Using PBEsol in the unnamed plane-wave code, I searched for the strain along [110] under uniaxial stress at which FeNi3 (Cu3Au type) has a density of 9.11 g/cm³, within 0.01 g/cm³. The available runs are at -3, -2, -1 and 0 %, and computing at any other setting was not possible.

A first run at 0 % yields 9.07 g/cm³. The value so far is too low. Since stretching a crystal usually lowers its density, the next setting to try is −2 %, which gave 9.16 g/cm³. From a linear estimate through the last two runs, the target should be near −0.9 %. The closest available setting, −1 %, gives 9.12 g/cm³. With that, the target is met within tolerance and no further runs are needed.